## Reaching a target change in volume per atom in LuYAl2O6 (I-42m) by varying the pressure

The task is to find the pressure that brings the change in volume per atom of LuYAl2O6 (I-42m) to -8.3 %, within 0.3 %. Each run is a PBE+SOC calculation in the unnamed code. Only the settings 5, 10, 15 and 20 GPa are open to us.

The starting point is 15 GPa. There the value is -6.5 %. Too high so far. We cannot yet tell which way to move. The second run, at 5 GPa, yields -2.4 %. Fitting a straight line to the last two runs gives about 19.4 GPa. So the next run is at 20 GPa. It gives -8.2 %. The result is close enough to -8.3 %. The search is complete after three runs.